Which strain along [001] under uniaxial stress gives CuBC4N4 (P-43m) a volume per atom of 15.603 Å³, within 0.004 Å³? Calculations with r2SCAN in the unnamed code will tell us. Before guessing, remember that the setting can only be -4.5, -3, -1.5 and 0 %, because those are the runs we are able to do.

We start at 0 % and get 15.620 Å³. So far the result is too high. We know that stretching a crystal usually gives it more volume. That points us to -3 %, which comes out at 15.573 Å³. From a linear estimate based on the last two runs, the target should be near -1.1 %, so the next run is at -1.5 %, the nearest available, giving 15.601 Å³. That is within the tolerance, so we stop.

Here are all the runs from above, listed in the order they were done.

| strain (%) | volume per atom (Å³) |
|---|---|
| 0 | 15.620 |
| -3 | 15.573 |
| -1.5 | 15.601 |